We used MACE with MACE-MPA-0 to work out which biaxial strain in the (0001) plane gave Ta2Nb2VC5 (R3m) a volume per atom of 11.057 Å³, allowing 0.020 Å³ either way. Only the settings -0.75, 0, +0.75 and +1.5 % are admissible for the calculations.

The first run, at 0 %, gave 10.904 Å³. Since stretching a crystal usually gives it more volume, and our value was too low, we went to +1.5 % next. It came out at 11.093 Å³.

With the target caught between the runs at 0 % and +1.5 %, the next step was +0.75 %, between them. The result was 10.998 Å³. We ran out of settings without a match. The neighbouring settings +0.75 % and +1.5 % bracketed 11.057 Å³, yet both results missed the tolerance. Of the two, +1.5 % came closest, at 11.093 Å³. Drawing a straight line between them put the target at roughly +1.22 %.